The biaxial strain in the (001) plane required for the mean nearest-neighbour distance of ZrTi2N3 (Immm) to reach 2.0996 Å, within a tolerance of 0.0020 Å, is located by a series of r2SCAN runs in VASP 6.6.1. Runs could be performed at -3, -2, -1 and 0 % only.

An initial run at 0 % yields 2.1361 Å.

-1 % was tried next, because the value so far was too high and stretching a crystal usually moves its atoms apart. It gave 2.1228 Å.

The target is estimated at roughly -2.7 % by a straight line through the last two points. The calculation is performed at the nearest available setting, -3 %, giving 2.0984 Å.

With this value, the target of 2.0996 Å is reached within the tolerance after three runs, and the search was stopped.